### The density of crystals that contain germanium: selection of a crystal with the wanted value

Among 10 crystals that contain germanium, one with a density of 5.3 g/cm³ within 0.1 g/cm³ is searched for. Each candidate is calculated in turn with PBEsol using VASP 6.6.1.

The candidates are listed with their known mean atomic mass.

```
candidate       structure  mean atomic mass (u)
ZnGeB4               Pmmm                 30.21
TiMoSi3Ge              C2                 50.12
In2CuGeO6           P-6m2                 46.18
Ge3Pb              P6_3mc                106.27
Zr3GeO8             P-4m2                 39.52
Si5Ge2Pb5            Pmm2                110.14
TaNb3Zn2Ge4Sb2       I4mm                 93.71
Si3GeSn2P8             Pm                 45.86
NbGe3O8             P-4m2                 36.57
Pd2Ir2SiGe          P-6m2                116.33
```

Earlier results for crystals that contain germanium show that those with a higher mean atomic mass mostly have a higher density. This is used to guide the choice of candidates.

First, Zr3GeO8 is calculated. Its density is 6.0 g/cm³.

This is too high, so a crystal with a lower mean atomic mass is taken next: ZnGeB4, with 30.21 u. It gives 5.3 g/cm³.

The search among the crystals ends here, since this one fulfils the condition.